The goal is to find, among 13 crystals of space group R3, one with a mean nearest-neighbour distance of 2.3250 Å ± 0.0300 Å. Each candidate is calculated with PET-OMAD-S in UPET. The mean atomic mass is available for each candidate beforehand:

```
candidate   mean atomic mass (u)
Pt3TeSe3S2                112.65
Hf3W3BiSb                 177.22
Ag6SbPS6                   70.88
Li7TaO6                    23.25
Y3ScO6                     40.77
Ti2FeRuO6                  34.86
Zr3Sn3N8                   52.99
Ca2ZrHfS6                  54.22
Co3IrSi4                   60.17
AlGaIn2S6                  51.87
AlGa7As6P2                 64.16
Ru3MoGe4                   86.21
Ta3V3GaGe                 104.75
```

Previous results for crystals of space group R3 show mean atomic mass and mean nearest-neighbour distance rising together in most cases, with a higher mean atomic mass usually paired with a larger mean nearest-neighbour distance. This guides the selection. We start with Ta3V3GaGe. Its mean nearest-neighbour distance comes out as 2.5296 Å. Above the target, so the search turns to a lower mean atomic mass. AlGa7As6P2, at 64.16 u, yields 2.3929 Å. The last two results, on a straight line, reach the target at a mean atomic mass of about 44.00 u. We take Y3ScO6 (40.77 u), the nearest remaining, and get 2.1562 Å. Joining the last two results by a straight line gives a mean atomic mass of about 57.45 u. Co3IrSi4, with 60.17 u, is nearest among those left and yields 2.3269 Å. The search therefore ends here, with this crystal as the one sought.